The net spin moment per atom across films with (100) faces: looking for a given value

Among 8 films with (100) faces, one with a net spin moment per atom of 0.58 μB is wanted. Results within 0.06 μB count as a match. The net spin moment per atom comes from PBEsol calculations in VASP 6.6.1, done for one candidate after another.

Earlier calculations provide the density of states near the Fermi level of all candidates. These values are listed below.

```
candidate,crystal structure,film,DOS within 0.2 eV of the Fermi level (states/eV per atom)
Mn2Cu3(100),C2/m,3.7 Å,0.69
RbMnSb(100),P4/nmm,4.6 Å,0.56
La2Co2Se2O3(100),I4/mmm,6.0 Å,0.49
CoRuSiGe(100),–,"14 Å, Ge at the surface",0.56
Ti2V2CN(100),C2/m,10.2 Å,0.74
Fe3Ni2Pt(100),C2/m,3.8 Å,1.13
Fe2BiAs3(100),–,"10 Å, Bi at the surface",0.66
FeNi(100),C2,4.0 Å,1.02
```

We use a trend to guide the search. For films with (100) faces, earlier results link a higher density of states near the Fermi level to a larger net spin moment per atom in most cases.

The first crystal to be calculated is CoRuSiGe(100). It gives 0.07 μB. This is too low. The next choice is Mn2Cu3(100), which has a higher density of states near the Fermi level of 0.69 states/eV per atom. Its result is 1.71 μB. The last result is above the target. So I looked for a lower density of states near the Fermi level. Fe2BiAs3(100) has a density of states near the Fermi level of 0.66 states/eV per atom and gives 0.19 μB. After three runs, no matching crystal was found. The search rule and the earlier results set the expected density of states near the Fermi level between 0.66 states/eV per atom and 0.69 states/eV per atom. However, no untried candidate has a density of states near the Fermi level in this interval. The nearest result belongs to Fe2BiAs3(100), with a value of 0.19 μB.